**Finding a crystal with a set formation energy among crystals of four elements**

Aim: among 10 crystals of four elements, find one with a formation energy of -3.14 eV/atom (tolerance 0.10 eV/atom). Each candidate is calculated in turn with r2SCAN, using VASP.

The candidates and their mean nearest-neighbour distances, known from earlier runs:

```json
[
  {"candidate": "MgZnGeSb2", "structure": "P-6m2", "mean nearest-neighbour distance (Å)": 2.66},
  {"candidate": "Al5AgWMo", "structure": "P4/mmm", "mean nearest-neighbour distance (Å)": 2.72},
  {"candidate": "Sr2TaGaO6", "structure": "I4/m", "mean nearest-neighbour distance (Å)": 2.12},
  {"candidate": "Cd2HgTe2Se", "structure": "P3m1", "mean nearest-neighbour distance (Å)": 2.75},
  {"candidate": "TiCo6Si2Ge4", "structure": "P-6m2", "mean nearest-neighbour distance (Å)": 2.38},
  {"candidate": "Al2In4Sb3N3", "structure": "Cm", "mean nearest-neighbour distance (Å)": 2.25},
  {"candidate": "MgZnIN", "structure": "R3m", "mean nearest-neighbour distance (Å)": 2.39},
  {"candidate": "TiNb2CN2", "structure": "P3m1", "mean nearest-neighbour distance (Å)": 2.18},
  {"candidate": "K2SnPbH6", "structure": "P4/mmm", "mean nearest-neighbour distance (Å)": 2.35},
  {"candidate": "Ba3BPO7", "structure": "P6_3mc", "mean nearest-neighbour distance (Å)": 1.77}
]
```

Past results for crystals of four elements: where the mean nearest-neighbour distance is larger, the formation energy is mostly higher too. Choosing candidates on that basis.

First candidate: Al5AgWMo, formation energy -0.09 eV/atom.

The value is too high, so the next pick has a smaller mean nearest-neighbour distance. Sr2TaGaO6, with 2.12 Å, gives -3.08 eV/atom.

Match found: this is the crystal that was looked for. Search closed.